This entry records a search over strain along [0001] under uniaxial stress for LiFeN (P6_3mc). The target is a density of 4.040 g/cm³, within 0.005 g/cm³, and each run is a PBEsol calculation in VASP. The available runs cover -1.5, -0.75, 0, +0.75 and +1.5 % and nothing in between.

At 0 % the result is 4.064 g/cm³. With the value too high, I used what is known from physics: stretching a crystal usually lowers its density. That pointed me to +1.5 %, and the run gave 4.013 g/cm³.

By a linear estimate from the last two runs, the target lies near +0.71 %. I run the closest available setting, +0.75 %, and get 4.038 g/cm³. This result meets the target within the tolerance, and three runs were enough.

All runs described above are listed below in the order I made them.

```
strain (%)  density (g/cm³)
0                     4.064
1.5                   4.013
0.75                  4.038
```